## Finding the strain along [100] under uniaxial stress at which Zr4Cr3N7 (C2/m) reaches a given volume per atom

At which strain along [100] under uniaxial stress does the volume per atom of Zr4Cr3N7 (C2/m) reach 10.729 Å³, within 0.006 Å³? Calculations with MACE-MPA-0 in MACE answer this. The possible settings are -3, -2, -1 and 0 %, and no others.

The first run, at -2 %, gives 10.648 Å³. So far the result is too low, and stretching a crystal usually gives it more volume. The search therefore moves to -1 %, with 10.688 Å³. A linear estimate from the last two runs puts the target at about 0.0 %, so we run the closest setting, 0 %, and get 10.730 Å³. That matches 10.729 Å³ within tolerance, so the search stops here, after three runs.

Every run, listed in the order it was made:

| strain (%) | volume per atom (Å³) |
|---|---|
| -2 | 10.648 |
| -1 | 10.688 |
| 0 | 10.730 |